For W2TeS3 (Imm2), which biaxial strain in the (010) plane brings the volume per atom to 20.2 Å³, within 0.1 Å³? We calculate it with PBE+D3(BJ), using VASP. Only -1.2, 0, +1.2 and +2.4 % are possible settings for a run here.

The first run, at +1.2 %, gives 19.7 Å³. The current value is too low, and stretching a crystal usually gives it more volume. So the next run uses +2.4 %. The result is 20.1 Å³. This is close enough to 20.2 Å³, within the tolerance. The search ends after two runs.